Finding the biaxial strain in the (100) plane at which As2O5 (Fdd2) reaches a given in-plane stress

The target is an in-plane stress of 0.88 GPa for As2O5 (Fdd2), within 0.10 GPa, and the setting to find is the biaxial strain in the (100) plane. The runs used PBEsol in VASP 6.6.1. The setup allows runs at -2.4, -1.2, +1.2 and +2.4 % and at no other settings.

Run one, at +1.2 %: 0.50 GPa.

The value so far is too low. Since more stretching needs more tensile stress, the next run was +2.4 %, which gave 0.95 GPa. This lies within the tolerance of the target, which ends the search.